# Which of the films that contain zinc has the wanted ionisation energy?

The question is which of 12 films that contain zinc has an ionisation energy of 5.1 eV, within 0.1 eV. It is answered by calculating the ionisation energy of the candidates one by one, with HSE06@PBE in GPAW. For the relaxation of the crystal structures, which was done before these calculations, PBE had been used.

Earlier calculations have provided the band gap of all candidates. They are collected in the following table.

| candidate | crystal structure | film | band gap (eV) |
|---|---|---|---|
| ZnSiN2(100) | Pna2_1 | 13.2 Å | 3.40 |
| SrZnPF(100) | – | 8 Å, Zn at the surface | 2.00 |
| BaZnPF(100) | P4/nmm | 6.3 Å | 1.53 |
| LiZnN(110) | half-Heusler | 7.0 Å | 1.47 |
| ZnBeSe2(110) | I-42d | 5.8 Å | 3.04 |
| ZnCdTe2(11-20) | P3m1 | 9.0 Å | 2.41 |
| YZnAsO(100) | P4/nmm | 5.9 Å | 0.98 |
| ZnSb(010) | Pbca | 11.7 Å | 0.82 |
| Mg3Zn3Se5S(010) | Cm | 6.2 Å | 3.27 |
| ZnTe(110) | zinc blende | 4.4 Å | 3.13 |
| Zn2SeS(11-20) | R3m | 7.9 Å | 3.12 |
| Mg3Zn2O5(0001) | – | 11 Å, Zn at the surface | 3.63 |

Earlier results for films that contain zinc show that those with a larger band gap mostly have a higher ionisation energy. This is used to guide the choice of the next candidate.

A value of 6.6 eV is obtained for ZnBeSe2(110), the first candidate. A smaller band gap should bring the value down, so SrZnPF(100) is chosen, with 2.00 eV. Its result is 4.4 eV. The next candidate is chosen with a straight line through the last two results, which meets the target at a band gap of about 2.33 eV. This is closest to ZnCdTe2(11-20) (2.41 eV), which gives 5.9 eV. The search ends without a match. From the results obtained so far and the rule used to guide the search, the wanted crystal is expected to have a band gap between 2.00 eV and 2.41 eV, but none of the untried candidates falls in that range. The closest result, 4.4 eV, was obtained for SrZnPF(100).